This section searches 13 crystals of space group Pm for one with a density of states near the Fermi level of 0.48 states/eV per atom within 0.01 states/eV per atom. Each candidate's density of states near the Fermi level is calculated in turn with AM05, using SIESTA 5.4.2.

The volume per atom of each candidate is known from earlier calculations and is listed below.

```
candidate    volume per atom (Å³)
CoPd3SiGe3                  14.72
V2W3C2N3                     9.53
TiTa2NbV2C4                 11.55
CoNi3SiGe3                  12.67
Ta2W3C2N3                   10.38
Nb2W3C2N3                   10.39
NiPd3Si2Ge2                 14.58
CoPt3SiGe3                  15.01
CoNi3Si2Ge2                 12.35
Ni3PtSi2Ge2                 13.27
Ni2Pt2Si3Ge                 13.66
Pd3RuSi2Ge2                 14.80
ZrHfW2Si4                   15.36
```

Earlier results for crystals of space group Pm show that those with a larger volume per atom mostly have a higher density of states near the Fermi level, and this guides the choice of candidates.

A first calculation, for Ni2Pt2Si3Ge, returns 0.25 states/eV per atom. This is too low, so a crystal with a larger volume per atom comes next: ZrHfW2Si4, whose volume per atom is 15.36 Å³. It gives 0.62 states/eV per atom. Drawing a straight line through the two latest results gives a volume per atom of about 14.72 Å³. CoPd3SiGe3, with 14.72 Å³, is the nearest of those remaining and gives 0.29 states/eV per atom. A straight line through the two most recent results gives an estimated volume per atom of 15.09 Å³ for the target. CoPt3SiGe3, whose volume per atom of 15.01 Å³ is the nearest available, gives 0.31 states/eV per atom. No crystal meeting the requirement was identified. The results gathered so far, together with the selection rule, indicate a volume per atom in the range 15.01 Å³ to 15.36 Å³. There is no untried candidate in that range. Of the crystals examined, ZrHfW2Si4 came nearest, at 0.62 states/eV per atom.